### Finding the strain along [001] under uniaxial stress that gives Al5Sb2As2P (Cm) a chosen mean nearest-neighbour distance

For Al5Sb2As2P (Cm), we search for the strain along [001] under uniaxial stress that brings the mean nearest-neighbour distance to 2.4778 Å, allowing a deviation of 0.0010 Å. All runs use PBE in the unnamed plane-wave code. Only the following settings are available for runs: -2.4, -1.2, 0, +1.2 and +2.4 %.

The first run, at 0 %, gives 2.4903 Å. At this stage the value is too high. Physics helps with the next step: stretching a crystal usually moves its atoms apart. We therefore choose -1.2 %, which gives 2.4842 Å. If the value changes linearly, the target lies at about -2.5 %. So we take -2.4 %, the nearest setting, and find 2.4773 Å. The value falls within the tolerance, so no further runs are needed. In all, the search took three runs.